## Band gap of Zn3AlInO6 (R3m) as a function of strain along [0001] under uniaxial stress: locating a target value

The question addressed here is which strain along [0001] under uniaxial stress gives Zn3AlInO6 (R3m) a band gap of 3.046 eV, to within 0.008 eV. Runs are carried out with HSE06+D3(BJ) in the unnamed plane-wave code. Each structure had already been relaxed with PBEsol, and these calculations were performed on the resulting geometries. Calculations can be run only at the following settings: -1, 0, +1 and +2 %.

Starting at 0 % yields 3.095 eV.

This is above the target, and a single run does not show which way to move, so a second run is made at -1 %. It gives 3.143 eV.

On a linear estimate from the two most recent runs, the target lies near +1.0 %. A run at +1 %, the nearest available setting, gives 3.043 eV.

This falls within tolerance, so the search is complete after three runs.